This record covers a search among 12 crystals that contain gallium for a Young's modulus of 68.56 GPa within 5.00 GPa. The Young's modulus of each candidate was calculated individually, using SevenNet-l3i5 in SevenNet.

From earlier calculations, the formation energy was available for every candidate:

| candidate | structure | formation energy (eV/atom) |
|---|---|---|
| Al2GaInS6 | R3 | -0.747 |
| YAlGa2N4 | P-42m | -0.824 |
| SrAlGaGe2O8 | P3 | -2.234 |
| Al2Ga4P3N3 | P3m1 | -0.350 |
| GaAs | zinc blende | -0.349 |
| GaPt3 | Cu3Au type | -0.448 |
| Al10Ga2C3 | C2 | 0.265 |
| ScGaIn2O6 | P-6m2 | -2.097 |
| Al3Ga3Ni2Pt2 | Pm | -0.675 |
| Ga3In2As5 | C2 | -0.301 |
| Ga4Sb2AsP | R3m | -0.217 |
| CsRbGa6 | Cm | -0.157 |

The choice was guided by earlier results for crystals that contain gallium, among which a higher formation energy mostly went with a lower Young's modulus. GaAs was calculated first. Its Young's modulus came out at 75.55 GPa. With the result too high, the search moved to a higher formation energy: Ga4Sb2AsP (-0.217 eV/atom), which gave 63.83 GPa. The requirement was met, and no further crystals were examined.